We look for the biaxial strain in the (0001) plane that brings the volume per atom of MgZnO2 (R3m) to 12.10 Å³. A deviation of 0.02 Å³ is allowed. The method is PBEsol, in VASP. The available settings are 0, +0.8, +1.6 and +2.4 %, and no others.

The calculation at 0 % comes first. It gives 11.88 Å³. So far the value is too low. Since stretching a crystal usually gives it more volume, we move to +1.6 %. The result is 12.11 Å³. The value lies within the tolerance, so we stop.